**Tuning the mean nearest-neighbour distance of SrCaCl4 (R-3m) by share of Cl replaced by Br**

The question is which share of Cl replaced by Br gives SrCaCl4 (R-3m) a mean nearest-neighbour distance of 2.982 Å, within 0.009 Å. Runs at several settings with PBE in Quantum ESPRESSO 7.5 answer it. For reference, the available settings are 0, 25, 50, 75 and 100 %, and no others.

Starting at 0 %, the calculation gives 2.938 Å. Since the first run already used the outermost setting and fell short, only one side of the range is left to try. With 50 %, the value comes out at 3.022 Å. A straight line through the last two runs reaches the target at about 26 %. The nearest available setting is 25 %, which gives 2.985 Å. The result meets the target within the tolerance, which ends the search after three runs.